**A search over biaxial strain in the (100) plane for a chosen volume per atom of B3As2P (Imm2)**

The aim was to find the biaxial strain in the (100) plane at which the volume per atom of B3As2P (Imm2) reached 13.42 Å³, within 0.03 Å³. This was done with PBEsol calculations in VASP. Only the settings 0, +0.8, +1.6 and +2.4 % were available for the runs.

The search began at 0 %, which gave 12.90 Å³. At this stage the result was too low. It is known that stretching a crystal usually gives it more volume, so the search moved to +1.6 %. There the value was 13.26 Å³. Drawing a straight line through the last two results placed the target near +2.31 %. The closest setting available was +2.4 %, and it gave 13.44 Å³. This was within the tolerance, and the search ended there.